Targeting a given maximum zone-centre phonon frequency without LO shift within crystals of space group I4mm

The candidates are 10 crystals of space group I4mm, and the target is a maximum zone-centre phonon frequency without LO shift of 619.57 cm⁻¹, within 10.00 cm⁻¹. Calculations with PBEsol in the unnamed plane-wave code treat them one at a time. Earlier calculations give the bulk modulus of each candidate, listed in the table below.

| candidate | bulk modulus (GPa) |
|---|---|
| SrGa3Pt | 77.5 |
| ZrTiMoN3 | 282.3 |
| CaZn3Ga | 64.7 |
| Ga4Bi3Sb | 45.4 |
| SrZn3Ga | 59.0 |
| BaAl3Cu | 62.1 |
| VSiGe | 164.3 |
| BaZn3Ga | 52.9 |
| ScIrSi3 | 138.7 |
| HfTi3Ge2 | 137.1 |

The choice is guided by earlier results for crystals of space group I4mm: in these, a higher bulk modulus mostly comes with a higher maximum zone-centre phonon frequency without LO shift. First, HfTi3Ge2 is calculated, giving a maximum zone-centre phonon frequency without LO shift of 325.30 cm⁻¹. The next candidate, ZrTiMoN3, has a higher bulk modulus of 282.3 GPa, chosen because the last result was too low. Its result is 616.05 cm⁻¹. This crystal meets the target of 619.57 cm⁻¹, so the search ends after two runs.